### Search over biaxial strain in the (001) plane for a target density of ScGaP2O8 (P-4)

We search for the biaxial strain in the (001) plane that brings the density of ScGaP2O8 (P-4) to 2.39 g/cm³ ± 0.01 g/cm³, using PBEsol in the unnamed plane-wave code. No settings other than -2, -1, 0, +1 and +2 % can be run.

Starting from 0 % gives 2.45 g/cm³. Because stretching a crystal usually lowers its density, a value that is too high points to +2 % as the next setting. That run gives 2.38 g/cm³. The tolerance is met, and the search concludes. The interpolated setting for exactly 2.39 g/cm³ is about +1.71 %.